## Finding the share of Hf replaced by Ti that gives Zr3Hf3N4 (Cm) a target mean nearest-neighbour distance

For Zr3Hf3N4 (Cm), the share of Hf replaced by Ti is varied until the mean nearest-neighbour distance reaches 2.169 Å within 0.006 Å. All runs use PW91 in SIESTA 5.4.2. Only the settings 0, 33.3, 66.7 and 100 % are supported for runs.

The initial run is made at 33.3 % and gives 2.191 Å.

With one result too high and no direction known, the next run goes to 66.7 %. It gives 2.165 Å.

The target of 2.169 Å is met within the tolerance after two runs.

By interpolation, the setting for exactly 2.169 Å is about 61.6 %.